The question is at which strain along [001] under uniaxial stress the uniaxial stress of Ba3In2O6 (I4/mmm) reaches −3.125 GPa, within 0.300 GPa. Calculations with PBEsol in Quantum ESPRESSO provide the answer. Calculations are available only at -2.4, -1.2, +1.2 and +2.4 %, so the search is confined to these settings.

The first calculation, at −1.2 %, gives −1.565 GPa. It is known that more stretching needs more tensile stress. As the result so far was too high, the search continued with −2.4 %, yielding −3.189 GPa. This lies within the tolerance, and the search ended there.